Goal: find the pressure that brings the lattice parameter b of W2MoS9 (Cmmm) to 15.447 Å within 0.020 Å, using PET-OMAD-S calculations in UPET. My runs are limited to 0, 1.5, 3 and 4.5 GPa.

The first run, at 4.5 GPa, gives 15.237 Å. It is known that pressure usually shortens the lattice parameters. The value I have is too low, so I stepped to 3 GPa on the appropriate side and obtained 15.332 Å. The straight line through the last two results meets the target at about 1.2 GPa. At 1.5 GPa, the closest setting, the result is 15.434 Å. This value is acceptable, and I stopped the search.